The aim is to find the share of Sb replaced by As at which the density of GaAlSb2 (Cm) reaches 4.637 g/cm³, within 0.020 g/cm³. Calculations with PET-OMAD-S in UPET 0.3.1 are used to answer this. Calculations are available only at the settings 0, 25, 50, 75 and 100 %.

At 50 %, the first calculation yields 4.732 g/cm³.

The first result exceeds the target. To learn which way the value changes, a second run is made at 75 %, and it yields 4.629 g/cm³.

This is close enough to the target of 4.637 g/cm³, and the search stops.